The aim is to find the share of C replaced by P at which the lattice parameter a of TaNbC2 (P-6m2) comes to 3.711 Å, within 0.030 Å, using PET-OMat-S calculations in UPET 0.3.1. Calculations can be carried out only at the following settings: 0, 33.3, 50, 83.3 and 100 %.

At 50 %, the first run gives 4.038 Å. Too high so far. With only one run the direction is unknown, so 33.3 % is tried next and gives 3.935 Å. Since the last step was too small, the next run goes further, to 0 %, and gives 3.719 Å. This is within the tolerance of the target, and the search ends.

All runs described above are listed below in the order in which they were made.

| share replaced (%) | a (Å) |
|---|---|
| 50 | 4.038 |
| 33.3 | 3.935 |
| 0 | 3.719 |